The task is to find which of 10 crystals of three elements has a maximum zone-centre phonon frequency without LO shift of 716.1 cm⁻¹, within 20.0 cm⁻¹. For this, the maximum zone-centre phonon frequency without LO shift of one candidate after another is calculated with SevenNet-l3i5, using SevenNet.

Earlier calculations have provided the mean nearest-neighbour distance of all candidates. They are collected in the following table.

| candidate | mean nearest-neighbour distance (Å) |
|---|---|
| AlCoCu (half-Heusler) | 2.40 |
| ZrMo2Si2 (I4/mmm) | 2.55 |
| CaPbH4 (Pmn2_1) | 2.29 |
| HfNbN2 (P-6m2) | 2.25 |
| Pb3SeS2 (I4/mmm) | 2.99 |
| Al2BSb3 (I-4m2) | 2.52 |
| Ta6AgAu (Pm-3) | 2.69 |
| GdYTe2 (P-6m2) | 3.13 |
| Si2Sn3C (I-4m2) | 2.44 |
| Fe3Ni8Au (Pmmm) | 2.48 |

Earlier results for crystals of three elements show that those with a larger mean nearest-neighbour distance mostly have a lower maximum zone-centre phonon frequency without LO shift. This is used to guide the choice of the next candidate. To begin with, the maximum zone-centre phonon frequency without LO shift of Fe3Ni8Au is calculated. It is 276.0 cm⁻¹. The result lies below the target. For this reason HfNbN2 is taken next, as its mean nearest-neighbour distance is smaller (2.25 Å). A value of 716.0 cm⁻¹ is obtained. With this crystal the target is reached, so no further candidates need to be calculated.